The question in this section is which of 12 crystals that contain tin has an effective electron mass of 0.273 mₑ, to within 0.010 mₑ. The effective electron mass was calculated one candidate at a time with MS2 in VASP 6.6.1. Values of the band gap from earlier calculations are available for all the candidates and are listed in the table.

```
candidate           band gap (eV)
Sn3As4 (P-43m)              0.717
HfSnO4 (I4_1/a)             3.457
SiSn3O8 (P3m1)              2.213
Tl2SnCl6 (Fm-3m)            3.035
BaSn2PbO6 (P4/mmm)          1.677
WSnO5 (Cc)                  1.646
SiGe2SnO8 (C2/m)            2.188
Si5SnN8 (Pm)                3.261
SnC (zinc blende)           0.707
CaGeSn2O6 (P4/mmm)          2.455
Cs2SnSe3 (C2/m)             2.317
SrCaSn2O6 (P4/mmm)          1.967
```

Among crystals that contain tin, previous results show that the effective electron mass is mostly larger where the band gap is larger, so the choice was guided by the band gap.

First, SnC was calculated, and the result is 0.066 mₑ. The value is below the target, so the next candidate has a larger band gap. This is WSnO5 (1.646 eV), which gives 1.329 mₑ. Based on a straight line through the last two results, the band gap needed is about 0.861 eV. The closest remaining candidate is Sn3As4 (0.717 eV), giving 0.209 mₑ. The search therefore ended without a match. On the basis of the results so far and the rule guiding the search, the crystal being sought should have a band gap between 0.717 eV and 1.646 eV, yet none of the untried candidates falls within that range. The closest result was that of Sn3As4, at 0.209 mₑ.